We search for the strain along [100] under uniaxial stress that brings the transverse strain of KLaTi2O6 (P4/mmm) to -0.38 %. The tolerance is 0.07 %. All runs use PET-OMat-S in UPET 0.3.1. The runs are limited to -3, -1.5, +1.5 and +3 %.

We start at +3 %. The result is -0.69 %.

So far the result is too low. Since a crystal that is stretched in one direction usually shrinks across it, the next run uses +1.5 %. The result is -0.36 %.

This result meets the target. The search stops after two runs.

Interpolated, the point where the value equals -0.38 % lies near +1.59 %.